The task is to find the biaxial strain in the (001) plane at which Al2NiRh (P4/mmm) has a Fermi velocity of 4.64 ×10⁵ m/s, within 0.04 ×10⁵ m/s. The calculations use RPBE in GPAW 26.7.0. The available settings are limited to -3.6, -2.4, -1.2 and 0 %.

The first run, at 0 %, gives 4.55 ×10⁵ m/s. At the extreme setting of the first run, the value is too low. This leaves settings on one side only. The search moves to -2.4 %. It gives 4.94 ×10⁵ m/s.

The target lies somewhere between the runs at -2.4 % and 0 %. Next comes a run at -1.2 %, which gives 4.77 ×10⁵ m/s. The results for -1.2 % and 0 % lie on either side of 4.64 ×10⁵ m/s. These are neighbouring settings. Neither falls within the tolerance. The closer result comes from 0 %: 4.55 ×10⁵ m/s. A straight line between them would reach 4.64 ×10⁵ m/s near -0.5 %.